Task: find the strain along [1-100] under uniaxial stress at which the density of BiSb3Te6 (R3m) reaches 6.885 g/cm³, within 0.004 g/cm³. We answer this with PET-OMat-S+D3(BJ) calculations in UPET. Pick the setting from this list: -3.6, -2.4, -1.2 and 0 %. Other values cannot be run.

At 0 %, the first run gives 6.863 g/cm³.

So far the result is too low. We use a known fact here: stretching a crystal usually lowers its density. This points to −2.4 %, which gives 6.913 g/cm³.

We draw a straight line through the last two results. It meets the target at about −1.1 %. We run at −1.2 %, the closest setting we have, and get 6.884 g/cm³.

We are close enough to 6.885 g/cm³ now, so we stop. In total we made three runs.

The table below lists all runs in the order in which they were made.

| strain (%) | density (g/cm³) |
|---|---|
| 0 | 6.863 |
| −2.4 | 6.913 |
| −1.2 | 6.884 |